Which of the crystals of three elements has the wanted bulk modulus

Problem: which of the 12 crystals of three elements has a bulk modulus of 207.83 GPa, to within 7.00 GPa? The bulk modulus is calculated with PET-MAD-S 1.6 in UPET, one candidate at a time. Earlier calculations give the mean nearest-neighbour distance of each candidate, listed below.

| candidate | mean nearest-neighbour distance (Å) |
|---|---|
| TlAgSe2 (I-42d) | 2.6496 |
| VMoGe4 (P2_1/m) | 2.5619 |
| Pb2BrN (R-3m) | 2.7677 |
| SnSiO4 (Cmmm) | 1.8346 |
| Sc2AlN3 (Immm) | 2.1142 |
| NaMgAs (P4/nmm) | 2.7695 |
| Pd2GeSn (Pmn2_1) | 2.5824 |
| Ta3Al3C5 (P6_3/mmc) | 2.0785 |
| Si6GeSn (R3m) | 2.4078 |
| Rb2MgF4 (I4/mmm) | 2.2452 |
| Ti3AlGe (Pm-3m) | 2.5232 |
| In4Au3P7 (R3m) | 2.4615 |

In earlier results for crystals of three elements, the mean nearest-neighbour distance and bulk modulus mostly move in opposite directions, a larger mean nearest-neighbour distance going with a lower bulk modulus. This shapes the choice.

1. Candidate 1 is Pd2GeSn, with a bulk modulus of 108.53 GPa.
2. Since the value falls short of the target, we choose a smaller mean nearest-neighbour distance: Rb2MgF4 (2.2452 Å), which gives 46.06 GPa.
3. Against expectation, Rb2MgF4 moved away from the target. The mean nearest-neighbour distance is therefore not decisive on its own. The search continues. Since the value falls short of the target, we choose a smaller mean nearest-neighbour distance: Ta3Al3C5 (2.0785 Å), which gives 206.47 GPa.

This crystal therefore meets the requirement, which ends the search.